Which of 11 crystals of space group P6_422 has a formation energy of -1.4434 eV/atom within 0.0800 eV/atom? To answer this, candidates were calculated one after another using MACE-MPA-0 as implemented in MACE.

Each candidate's mean nearest-neighbour distance is already known from earlier calculations, and the values are tabulated as follows.

<table>
<tr><th>candidate</th><th>mean nearest-neighbour distance (Å)</th></tr>
<tr><td>MoSn2</td><td>2.88</td></tr>
<tr><td>NbSi2</td><td>2.59</td></tr>
<tr><td>LuPO4</td><td>1.66</td></tr>
<tr><td>CrSi2</td><td>2.45</td></tr>
<tr><td>SnO2</td><td>1.95</td></tr>
<tr><td>CrSn2</td><td>2.97</td></tr>
<tr><td>VSn2</td><td>2.90</td></tr>
<tr><td>TaSi2</td><td>2.59</td></tr>
<tr><td>GeO2</td><td>1.75</td></tr>
<tr><td>VGa2</td><td>2.60</td></tr>
<tr><td>VSi2</td><td>2.47</td></tr>
</table>

Earlier results for crystals of space group P6_422 show that those with a larger mean nearest-neighbour distance mostly have a higher formation energy, and this trend was used to guide the choice of candidates. For VSi2, taken first, the result is -0.4864 eV/atom. As the result exceeds the target, we turned to SnO2, whose mean nearest-neighbour distance is smaller (1.95 Å). The calculated value is -1.4366 eV/atom. The search thus ends with this crystal, whose value agrees with the target of -1.4434 eV/atom within the tolerance.